Our question: among 12 crystals of three elements, which one has a minimum direct gap of 0.5 eV, to within 0.1 eV? Each candidate is calculated separately with r2SCAN in VASP. From earlier calculations, we already know the formation energy of each candidate. They are listed here.

```
candidate,structure,formation energy (eV/atom)
ScIn2N3,P-3m1,-0.6931
Ti3SiGe4,P3m1,0.3720
SrPbO3,P6_3mc,-1.6790
Al2HgTe4,I-4,-0.4786
Cd2PI,P3m1,-0.3668
LiBiTe2,R-3m,-0.6102
Al5AsP4,Imm2,-0.7215
Ag2MoO4,spinel,-1.3466
Si3Ge2Sn,Imm2,0.0826
WTeO6,Cmmm,-1.6234
Mg3ZnSe4,P3m1,-1.3037
ScCuSe2,I-42d,-1.1459
```

A useful pattern from earlier results: among crystals of three elements, a higher formation energy mostly comes with a smaller minimum direct gap. We will use this as a guide. First up is ScIn2N3, for which we obtain 1.6 eV. The result is above the target. Following the rule of thumb, we move to a higher formation energy and choose Ti3SiGe4 (0.3720 eV/atom), which gives 0.3 eV. From a linear estimate through the last two points, the target lay near a formation energy of 0.2081 eV/atom. The nearest candidate left was Si3Ge2Sn, with 0.0826 eV/atom. Its result was 0.3 eV. We are below the target, so we go to Cd2PI, whose formation energy of -0.3668 eV/atom is lower. This gives 0.5 eV. This is within the tolerance of the target, so this crystal is the one we were looking for.